This entry seeks, among 10 crystals with the zinc-blende structure, one with a Debye temperature of 385 K, within 20 K. The Debye temperature is calculated for one candidate at a time with PET-MAD-S 1.6+D3(BJ) in UPET.

Earlier calculations give the volume per atom of each candidate, as listed below.

\begin{tabular}{lr}
\hline
candidate & volume per atom (Å³) \\
\hline
AlAs & 22.58 \\
HgTe & 34.88 \\
GeC & 11.81 \\
SnC & 15.94 \\
ZnO & 11.67 \\
GaP & 19.92 \\
CdTe & 34.51 \\
AlSb & 29.11 \\
InP & 25.35 \\
SiC & 10.24 \\
\hline
\end{tabular}

Earlier results for crystals with the zinc-blende structure show that those with a larger volume per atom mostly have a lower Debye temperature. This guides the choice among the candidates. The search opens with AlSb, whose Debye temperature comes out as 268 K. The value is below the target. A candidate with a smaller volume per atom, InP at 25.35 Å³, gives 282 K. Since the result falls short of the target, AlAs follows, its volume per atom being smaller at 22.58 Å³. The result is 383 K. With this result, the crystal sought has been found, and the search stops after three runs.